At what pressure does the mean nearest-neighbour distance of KF (rock salt) reach 2.5763 Å, to within 0.0100 Å? We answer this with calculations using WC in ABINIT 10.8.3. We can carry out runs at 0, 3, 6 and 9 GPa and at no other settings.

We begin at 0 GPa and obtain 2.6655 Å. So far the value is too high. Physics gives a clear hint here: pressure usually brings the atoms closer together. Following that hint, we move to 3 GPa and obtain 2.5966 Å.

The last step went the right way but not far enough, so we go on to 6 GPa. This gives 2.5476 Å. No available setting meets the tolerance. The neighbours 3 GPa and 6 GPa bracket 2.5763 Å, yet both miss it by too much. The best we can offer is 3 GPa, which gives 2.5966 Å. Interpolating linearly between them puts the target at roughly 4.2 GPa.